Ionisation energy of AlP (wurtzite) as a function of thickness of a film with (10-10) faces

Using SIESTA with PBE+D3(BJ), we search for the thickness of a film with (10-10) faces that brings the ionisation energy of AlP (wurtzite) to 5.627 eV within 0.005 eV. All crystal structures had been relaxed with LDA prior to these calculations. The accessible settings are restricted to 6.6, 10, 13.3 and 16.6 Å.

At 10 Å, the result is 5.559 eV.

A second point is needed, as the value is too low and its trend unknown. At 13.3 Å, it is 5.537 eV.

The step went the wrong way, so 6.6 Å, on the other side, follows. It gives 5.626 eV.

This is within tolerance of the target, and no further runs are needed.